### Target volume per atom for WMoO6 (P4/mmm): a search over pressure

The aim of this search is to find the pressure at which the volume per atom of WMoO6 (P4/mmm) reaches 12.94 Å³, within 0.04 Å³. Each setting is checked by a calculation with PBEsol in Quantum ESPRESSO. The available settings are 0, 4, 8 and 16 GPa, and runs at any other setting are not possible.

Starting at 4 GPa, the workflow obtains 13.48 Å³.

The value obtained so far is too high. Because pressure lowers the volume per atom, the search moves to 16 GPa, which gives 12.91 Å³.

This meets the target within the allowed tolerance, and the search ends with two runs in total.